Screening crystals that contain gallium by volume per atom

Here 14 crystals that contain gallium are searched for a volume per atom of 23.720 Å³, within 0.600 Å³, with one candidate at a time calculated by MACE-MPA-0 in MACE.

Each candidate's mean atomic mass is known beforehand and appears in the table below.

```
candidate           mean atomic mass (u)
AlGa2BAs4 (Cm)                        60
Al2GaSb3 (Cm)                         81
GaInS2 (I222)                         62
Al2GaB3Sb6 (P3m1)                     74
TaGaGeC (P3m1)                        84
GaNi3 (Cu3Au type)                    61
Cr6AlGa (Pm-3)                        51
Ga2AsP (Ima2)                         61
Ga3Sb2As (I-4m2)                      88
GaInBi2O6 (P-6m2)                     70
Sc3GaIn2N6 (C2/m)                     43
GaAsO3 (R3m)                          39
Ga2PbO4 (Cc)                          59
Al3Ga4P3N4 (Cm)                       36
```

Among crystals that contain gallium, a higher mean atomic mass has mostly gone with a larger volume per atom in earlier results, and this guides the search.

First comes GaInBi2O6, with a volume per atom of 14.728 Å³. Since the result is too low, the next candidate has a higher mean atomic mass. This is Ga3Sb2As, at 88 u, and it gives 27.747 Å³. By a linear estimate from the last two results, the target corresponds to a mean atomic mass of about 82 u. The closest remaining candidate, Al2GaSb3 at 81 u, gives 29.870 Å³. Contrary to the rule of thumb, Al2GaSb3 moved the result away from the target. The mean atomic mass therefore does not decide everything, and the search continues. With the result above the target, Al2GaB3Sb6 is chosen for its lower mean atomic mass of 74 u. It gives 23.727 Å³. The crystal thus meets the target within the tolerance, and the search ended.